Here is how I looked for the share of Te replaced by S that brings the band gap of SnPb4Te4Se (Imm2) to 0.34 eV, within 0.04 eV. All runs used PBE in PySCF 2.15.1. For the setting itself, the options are limited to 0, 25, 75 and 100 %.

First I tried 25 % and got 0.41 eV. Too high, but with only one run I couldn't tell which way to move. A second run at 0 % gave 0.43 eV.

That went the wrong way, so I tried 75 %, on the other side. It gave 0.23 eV. Neither of the adjacent settings 25 % and 75 % gets within the tolerance, although 0.34 eV lies between what they give. The best of them is 25 %, with 0.41 eV. By linear interpolation the target would be reached at about 44 %, which is not one of the available settings.